This search identifies, among 9 crystals that contain lead, a crystal whose minimum direct gap equals 1.493 eV within 0.020 eV, calculating one candidate at a time (G0W0@PBE, VASP 6.6.1). The underlying crystal structures were obtained by relaxation with PBE+D3(BJ).

The table gives the known mean atomic mass of every candidate.

```
candidate  structure  mean atomic mass (u)
HgPbS2           R3m                 118.0
SnPbI6            R3                 135.9
HgPbTeSe      P6_3mc                 153.6
SiPbCl6         P312                  56.0
SiPbP2           R3m                  74.3
SiPbP2          P3m1                  74.3
SnPbP2          P3m1                  97.0
SiPbS4         P-4m2                  60.6
ZrPbN2          P3m1                  81.6
```

Earlier results for crystals that contain lead show that a higher mean atomic mass mostly goes with a smaller minimum direct gap, which guides the choice.

The calculation begins with SiPbCl6 and yields 5.565 eV. This is too high, so a crystal with a higher mean atomic mass follows: SnPbI6 (135.9 u), giving 1.482 eV. With this result, the crystal matching 1.493 eV is found.